### Finding a crystal with a wanted mean nearest-neighbour distance among crystals of space group P4/mmm

The question here is which of 13 crystals of space group P4/mmm has a mean nearest-neighbour distance of 3.089 Å, within 0.040 Å. We calculate the mean nearest-neighbour distance one candidate at a time, with PBEsol in Quantum ESPRESSO 7.5.

To guide the choice, here is the known mean atomic mass of each candidate.

| candidate | mean atomic mass (u) |
|---|---|
| TlPbI2Cl | 140.17 |
| ZnPbS2 | 84.17 |
| Sr2CaTa3O9 | 60.14 |
| TiNbRu6 | 93.40 |
| MnCuTe2 | 93.42 |
| Hg2Pt | 198.75 |
| Ca2SnPCl3 | 48.03 |
| Ni4CuAgSb2 | 81.21 |
| Y2SbP | 82.64 |
| GaCo6PdN2 | 55.78 |
| Cd3Ag2 | 110.59 |
| LaY | 113.91 |
| Cs2AgAsBr6 | 92.80 |

In earlier results for crystals of space group P4/mmm, the mean nearest-neighbour distance was mostly larger where the mean atomic mass was higher. We use that to pick the next candidate.

1. We start with LaY, which gives 3.567 Å.
2. We need to come down, so we try Sr2CaTa3O9, whose mean atomic mass of 60.14 u is lower. The calculation gives 2.166 Å.
3. Drawing a straight line through the two latest results, we expect the target near a mean atomic mass of 95.56 u. The closest remaining candidate is MnCuTe2 (93.42 u), which gives 2.747 Å.
4. The last two results, joined by a straight line, point to a mean atomic mass near 113.01 u. Running Cd3Ag2, whose mean atomic mass of 110.59 u is the nearest among those left, gives 2.883 Å.

Summary of the search: the results so far, together with the rule that steered it, place the wanted mean atomic mass between 110.59 u and 113.91 u. None of the candidates left untried falls within those bounds, so the search ends with no match. The closest value came from Cd3Ag2, at 2.883 Å.